To find the biaxial strain in the (001) plane at which the density of CdTe (zinc blende) comes to 5.55 g/cm³ (within 0.01 g/cm³), I ran PBE calculations in VASP. Settings other than -2.4, -1.2, 0, +1.2 and +2.4 % could not be run, so only those values are covered.

A first run at +1.2 % yields 5.45 g/cm³. So far the result is too low, and stretching a crystal usually lowers its density. That points to 0 %, and running it gave 5.50 g/cm³. Linearly, the last two runs point to about −1.2 %. I used −1.2 %, the nearest setting, and got 5.55 g/cm³. That matches 5.55 g/cm³ within tolerance, so the search is done.